This problem asks for the pressure that brings the band gap of ZrHfCl8 (P2) to 3.15 eV, within 0.03 eV. Each run is a PBE+D3(BJ) calculation in GPAW 26.7.0. Runs are possible at 0, 2, 4 and 8 GPa, and at no intermediate or other setting.

The first run, at 0 GPa, gives 3.57 eV. The first run, at the extreme setting, gave a value that was too high, which leaves only one direction open. The run at 2 GPa comes next and yields 3.34 eV. A linear estimate from the last two results places the target at about 3.7 GPa. The closest setting available, 4 GPa, gives 3.17 eV. The result agrees with the target of 3.15 eV within the tolerance, so the search is complete after three runs.